To find the strain along [0001] under uniaxial stress at which AlSb (wurtzite) has a mean nearest-neighbour distance of 2.657 Å (within 0.001 Å), I ran a series of RPBE+D3 calculations with GPAW 26.7.0. The choice is restricted to -2.25, -1.5, -0.75 and 0 %, since those are the only settings at which runs can be made.

The first run, at 0 %, gives 2.678 Å. Because stretching a crystal usually moves its atoms apart, a result that is too high points toward -1.5 %. Running that setting gives 2.667 Å. A straight line through the last two runs reaches the target at about -2.86 %. The nearest available setting is -2.25 %, which gives 2.658 Å. The result is within the tolerance, which ends the search after three runs.